Objective: find the strain along [001] under uniaxial stress at which the uniaxial stress of MnAlFeSb (P2_1) reaches 1.26 GPa within 0.30 GPa. Each run is a SevenNet-0 calculation in SevenNet. Runs are available only at the following settings: -3, -1.5, +1.5 and +3 %.

Run 1, at -3 %: -3.51 GPa.

The current result is too low. It is known that more stretching needs more tensile stress. Accordingly, +1.5 % is chosen next. Result: 1.36 GPa.

The search is terminated: the tolerance is satisfied after two runs.

The exact target value of 1.26 GPa lies at about +1.41 %, according to interpolation between runs.